Which of 12 crystals that contain boron has a formation energy of -0.660 eV/atom, within 0.060 eV/atom? We calculate the formation energy candidate by candidate with PBE+D3(BJ) in VASP. The table below lists the mean nearest-neighbour distance of each candidate from earlier calculations.

| candidate | structure | mean nearest-neighbour distance (Å) |
|---|---|---|
| B4SbN3 | Pmm2 | 1.491 |
| AlGa2B3P6 | Amm2 | 2.086 |
| InB5P6 | P-62m | 1.912 |
| AlGa2B3As6 | Amm2 | 2.184 |
| AlB5P6 | P-62m | 1.893 |
| ScB7P8 | P-6m2 | 1.903 |
| B6SbN7 | Fmm2 | 1.489 |
| MgB2F8 | P-3m1 | 1.458 |
| Ga3B3PN5 | P3m1 | 1.737 |
| InBAsN | Cm | 1.735 |
| Al2B4PN5 | P-3m1 | 1.808 |
| ScB6N7 | Fmm2 | 1.478 |

Earlier results indicate that, among crystals that contain boron, the formation energy is mostly higher when the mean nearest-neighbour distance is larger. We let this guide the search. For AlGa2B3As6, the first candidate, we obtain a formation energy of 0.712 eV/atom. Since the result is too high, we go to a smaller mean nearest-neighbour distance: AlB5P6, at 1.893 Å, gives 0.122 eV/atom. From a linear estimate through the last two points, the target lies at a mean nearest-neighbour distance of about 1.507 Å. B4SbN3, at 1.491 Å, comes closest and returns 0.125 eV/atom. With B4SbN3 we move away from the target despite its mean nearest-neighbour distance. We keep searching. Since the result is too high, we go to a smaller mean nearest-neighbour distance: MgB2F8, at 1.458 Å, gives -3.044 eV/atom. This is too low, so we take a crystal with a larger mean nearest-neighbour distance next: B6SbN7, whose mean nearest-neighbour distance is 1.489 Å. It gives -0.639 eV/atom. The value meets the target of -0.660 eV/atom within the tolerance, so this crystal is the one we want.